## Looking through films with (010) faces for a target value of ionisation energy

Using VASP with PBEsol, candidates among 14 films with (010) faces are calculated one by one until one has an ionisation energy of 6.291 eV, within 0.100 eV. Each candidate already has a calculated band gap. These are:

| candidate | crystal structure | film | band gap (eV) |
|---|---|---|---|
| Sb4Te5Se(010) | C2/m | 8.5 Å | 0.592 |
| CsGaSe3(010) | P2_1/c | 6.4 Å | 2.012 |
| LiC(010) | Immm | 21.7 Å | 2.549 |
| ZrGeO4(010) | P2_1/c | 4.7 Å | 2.881 |
| In4Te3O3(010) | Cm | 8.3 Å | 0.791 |
| ScAl2InO6(010) | P2_1/c | 5.1 Å | 2.129 |
| TaNbO5(010) | P2_1/m | 3.8 Å | 2.730 |
| Li2HfO3(010) | C2/c | 4.5 Å | 2.181 |
| Ga2In2SbAs3(010) | Cm | 10.6 Å | 0.615 |
| BiSbTe2Se(010) | Cm | 4.3 Å | 1.180 |
| ScInN2(010) | Cm | 5.3 Å | 0.981 |
| CsPbI3(010) | Pnma | 9.5 Å | 2.696 |
| BiSbTe4(010) | C2/m | 4.6 Å | 0.372 |
| ZrInAgTe3(010) | P2_1/m | 8.2 Å | 0.684 |

Choice of candidate uses a trend from earlier results: among films with (010) faces, those with a larger band gap mostly have a higher ionisation energy. The first calculation, for In4Te3O3(010), gives 5.491 eV. The result lies below the target. The next candidate therefore has a larger band gap: BiSbTe2Se(010), at 1.180 eV, which gives 4.822 eV. The result for BiSbTe2Se(010) moved away from the target, against the rule of thumb. So the band gap is not all that counts. To bring the value up, LiC(010) is chosen (band gap 2.549 eV, larger). Result: 6.227 eV. Match found. The search ends with this crystal.